## A worked search: ionisation energy across sheets that contain selenium

In this example we search 11 sheets that contain selenium for one with an ionisation energy of 5.48 eV, within 0.02 eV. Each candidate's ionisation energy is calculated in turn with PBE0@PBE in GPAW 26.7.0. A separate method, PBE+D3(BJ), was used to relax the crystal structures before these calculations were run.

Earlier calculations provide the following values of the band gap for the candidates.

```
candidate                   form  band gap (eV)
Zr3HfSe8                2 layers           1.80
Sn3Se2S4            single layer           2.36
GaSe                single layer           3.54
HfSn2Se6            single layer           1.68
InSe                single layer           3.01
HfSe2       parallel, Se over Se           1.85
Bi2Te2Se                2 layers           1.21
ZrHf2Se4S2              2 layers           1.93
Zr2Se3S             single layer           1.96
Ga3TeSe2            single layer           3.19
Bi4Se3S3                2 layers           1.60
```

We can use earlier results for sheets that contain selenium here: those with a larger band gap mostly have a higher ionisation energy, so this guides the choice.

1. Our first calculation is for Ga3TeSe2, and it gives 6.40 eV.
2. Since the value is too high, we look for a smaller band gap. Bi4Se3S3 has 1.60 eV, and its result is 6.37 eV.
3. Too high. Following the rule of thumb, we move to a smaller band gap and try Bi2Te2Se (1.21 eV), which gives 5.47 eV.

Bi2Te2Se meets the target with 5.47 eV.